**Maximum zone-centre phonon frequency without LO shift of crystals that contain aluminium: search for a target value**

Which of 11 crystals that contain aluminium has a maximum zone-centre phonon frequency without LO shift of 799 cm⁻¹ within 10 cm⁻¹? Candidates are calculated one after the other with PET-OMAD-S in UPET.

Candidates and their known mean atomic masses:

| candidate | mean atomic mass (u) |
|---|---|
| Al5In2Sb2As5 (R3m) | 70 |
| ScAl2GaN4 (P2/m) | 28 |
| AlN (P4_2/mnm) | 20 |
| K4AlAgSn2 (C2/m) | 66 |
| TiNb4AlC2 (P-6m2) | 59 |
| AlPt (CsCl type) | 111 |
| Al2Cu (P-3m1) | 39 |
| Al3In2As5 (R3m) | 69 |
| AlCdSbS4 (I-4) | 56 |
| TaNb2Al7Cu (Cm) | 56 |
| Sc4AlInN6 (C2/m) | 34 |

The selection uses a trend from earlier results for crystals that contain aluminium: where the mean atomic mass is higher, the maximum zone-centre phonon frequency without LO shift is mostly lower.

The search starts with AlPt, which gives 226 cm⁻¹. Below target. Next is Sc4AlInN6, with a lower mean atomic mass (34 u). Result: 634 cm⁻¹. Too low. Moving to a lower mean atomic mass, the next run is AlN (mean atomic mass 20 u), with a result of 794 cm⁻¹. This crystal is the one sought, and the search ends.